Goal: find the pressure that gives Tl3BiF6 (Fm-3m) a volume per atom of 22.305 Å³, to within 0.070 Å³. Each run is a PBE calculation in Quantum ESPRESSO 7.5. The available settings are 0, 0.5, 1 and 2 GPa. No other settings can be run.

We start at 0 GPa. The result is 23.642 Å³. Because pressure lowers the volume per atom, a result that is too high calls for a move toward 1 GPa. That run gives 22.896 Å³. From the last two runs, a straight line hits the target at roughly 1.79 GPa. At 2 GPa, the closest setting, the result is 22.274 Å³. This lies within the tolerance of the target. The search took three runs.